## Searching over the share of Hg replaced by Cd for a wanted band gap of MgHg2Te3 (I-4m2)

The task is to find the share of Hg replaced by Cd at which MgHg2Te3 (I-4m2) has a band gap of 1.4 eV. A deviation of 0.1 eV is allowed. Each run uses PBE+D3 in SIESTA. Settings in between cannot be run. The allowed settings are 0, 25, 50, 75 and 100 %.

At 75 %, the first run gives 1.1 eV. The result is below the target. We do not yet know the direction. A second run at 25 % gives 0.7 eV. The direction was wrong. We switch to the other side with 100 %. This gives 1.4 eV. The tolerance is met. The search took three runs in total.